Selection of a crystal by formation energy among crystals of space group F-43m

The task is to find which of 10 crystals of space group F-43m has a formation energy of −2.95 eV/atom, within 0.10 eV/atom. The formation energy is calculated for one candidate at a time with r2SCAN in VASP.

Values of mean nearest-neighbour distance for each candidate, from earlier calculations, are listed below.

```
candidate   mean nearest-neighbour distance (Å)
V4GaTe8                                    2.66
CsKAgSbCl6                                 2.87
MgHfTiPbO6                                 2.12
TaW2Mo                                     2.77
CsHgMoS4                                   2.60
MgIn4CdSe8                                 2.66
CsAgMoS4                                   2.54
LaTiAlPbO6                                 2.07
LiIn2Ge                                    3.06
Fe2PtSn                                    2.69
```

In earlier results for crystals of space group F-43m, mean nearest-neighbour distance and formation energy mostly increase together. Candidates are chosen accordingly. First run: V4GaTe8, with a formation energy of −0.53 eV/atom. The result exceeds the target. The next candidate has a smaller mean nearest-neighbour distance: LaTiAlPbO6 (2.07 Å), which gives −3.11 eV/atom. From a straight line through the two most recent results, the target lies at a mean nearest-neighbour distance of about 2.11 Å. The next run is therefore MgHfTiPbO6 (mean nearest-neighbour distance 2.12 Å), giving −2.76 eV/atom. The search terminates here, after three runs, with no crystal found. The current results, read against the search rule, indicate a mean nearest-neighbour distance between 2.07 Å and 2.12 Å for the wanted crystal. No remaining candidate has a mean nearest-neighbour distance within these limits. The closest computed value was −3.11 eV/atom, for LaTiAlPbO6.